The task is to find, among 9 crystals of space group I4/mmm that contain arsenic, the one with a linear thermal expansion coefficient at 300 K of 17.60 ×10⁻⁶/K within 0.30 ×10⁻⁶/K. Calculations with PBEsol in VASP 6.6.1 treat the candidates one by one.

Earlier calculations provide the formation energy of every candidate. The table shows these values.

| candidate | formation energy (eV/atom) |
|---|---|
| CaNi2As2 | -0.71 |
| CaPd2As2 | -0.76 |
| BaRu2As2 | -0.70 |
| SrFe2As2 | -0.60 |
| SrRu2As2 | -0.67 |
| SrPd2As2 | -0.79 |
| LaRu2As2 | -0.78 |
| TaAs2 | -0.32 |
| CaFe2As2 | -0.60 |

The search relies on a trend from earlier results for crystals of space group I4/mmm that contain arsenic: where the formation energy is higher, the linear thermal expansion coefficient at 300 K is mostly smaller. Starting with CaPd2As2, the search obtains 16.43 ×10⁻⁶/K. That is too low, so the next candidate has a lower formation energy: SrPd2As2, with a formation energy of -0.79 eV/atom. It gives 17.46 ×10⁻⁶/K. This crystal is the one the search looks for, so the search stops here.